This search finds the pressure for which Al2O3 (R-3c) reaches a mean nearest-neighbour distance of 1.848 Å, with a tolerance of 0.001 Å. Runs use PET-OMAD-S+D3(BJ) in UPET 0.3.1. Calculations can be set up at 0, 2, 4 and 6 GPa and at no other settings.

A first calculation at 0 GPa yields 1.853 Å.
Pressure usually brings the atoms closer together. As the value is too high, 4 GPa is the next setting to try. It gives 1.843 Å.
A straight line through the last two runs reaches the target near 2.0 GPa. The nearest available setting, 2 GPa, gives 1.848 Å.
That meets the target within the tolerance. The search stops here after three runs.